We want to find the biaxial strain in the (0001) plane at which GaIn3Se4 (P3m1) has a volume per atom of 28.985 Å³, give or take 0.080 Å³. The runs use PBE+D3(BJ) in VASP. Only the following settings are available for runs: -2, -1, 0, +1 and +2 %.

At 0 %, the first calculation comes out at 28.209 Å³. So far the value is too low, and stretching a crystal usually gives it more volume. That points to +2 % as the next setting, and it gives 28.975 Å³. This is within the tolerance of the target, so the search stops here.